A screen of crystals of four elements by formation energy

The question here is which of 8 crystals of four elements reaches a formation energy of -1.38 eV/atom, give or take 0.08 eV/atom. We calculated the formation energy one candidate at a time, using SevenNet-0 in SevenNet. For each candidate, the volume per atom is known from previous calculations:

| candidate | structure | volume per atom (Å³) |
|---|---|---|
| Y3Sc2BN6 | Cm | 12.984 |
| MgZnCd2O4 | Pmma | 12.184 |
| In8Cu2AgAu | P422 | 21.913 |
| CaScGaC2 | P-4m2 | 16.315 |
| ErTaS2O2 | R-3m | 15.881 |
| CoPtIr2Si4 | Pm | 13.852 |
| ZrTaCN | R3m | 11.833 |
| GdY3Ti4O12 | Pm | 11.812 |

For crystals of four elements, a larger volume per atom usually goes along with a higher formation energy, based on earlier results. This helped us choose the next candidate. We started with CaScGaC2, which gives 0.72 eV/atom. This is too high, so next we tried a crystal with a smaller volume per atom: GdY3Ti4O12, whose volume per atom is 11.812 Å³. It gives -3.25 eV/atom. A straight line through the last two results puts the target at a volume per atom of about 13.933 Å³. Of the candidates left, CoPtIr2Si4 comes nearest (13.852 Å³), and it gives -0.69 eV/atom. The linear estimate from the last two results is a volume per atom of about 13.302 Å³. We chose Y3Sc2BN6, the nearest of those left at 12.984 Å³, and got -1.40 eV/atom. This crystal fits the target of -1.38 eV/atom, and the search ends after four runs.